Finding the biaxial strain in the (11-20) plane that gives Al3As2P (P3m1) the right band gap

This search looks for the biaxial strain in the (11-20) plane that brings the band gap of Al3As2P (P3m1) to 1.42 eV, to within 0.01 eV, using PBE in PySCF. Runs are available at 0, +0.5, +1 and +1.5 % and at no other settings.

The first run, at 0 %, gives 1.48 eV. The search began at the edge of the range, where the result turned out too high. That narrowed the options to settings on one side only, and the following run, with +0.5 %, gives 1.45 eV.

On a linear estimate, the target lies at about +1.00 %. The nearest setting that can be used is +1 %, and it gives 1.42 eV. This result is close enough to the target of 1.42 eV, and the search stops.

Gathered in one place, the runs look like this, listed from first to last.

| strain (%) | band gap (eV) |
|---|---|
| 0 | 1.48 |
| 0.5 | 1.45 |
| 1 | 1.42 |